Search among crystals of space group C2/c for a wanted density

Among 11 crystals of space group C2/c, we looked for a crystal with a density of 7.28 g/cm³, within 0.20 g/cm³. Each candidate was calculated separately with r2SCAN+rVV10 in the unnamed plane-wave code.

The following table lists the mean atomic mass, already known for each candidate.

| candidate | mean atomic mass (u) |
|---|---|
| Li2TaNbO6 | 38.37 |
| CaMgSi2O6 | 21.65 |
| SbO2 | 51.25 |
| LiMn2O3 | 27.47 |
| ZnMoO4 | 37.55 |
| FeC5O5 | 17.81 |
| CaCdSi2O6 | 30.47 |
| YTaO4 | 55.64 |
| ZnWO4 | 52.20 |
| CaZnSi2O6 | 25.76 |
| Sr2InPd2 | 100.58 |

The choice of the next candidate followed earlier results for crystals of space group C2/c, in which a higher mean atomic mass was mostly accompanied by a higher density.

The search began with Li2TaNbO6. Its density was calculated as 5.43 g/cm³. The value fell short of the target, so the search turned to a crystal with a higher mean atomic mass, YTaO4 at 55.64 u. The result was 7.61 g/cm³. From the last two results, a linear estimate pointed to a mean atomic mass of about 53.03 u. Among the remaining candidates, ZnWO4 was closest, with 52.20 u, and its result was 7.36 g/cm³. This was the crystal we had been looking for, and the search ended there.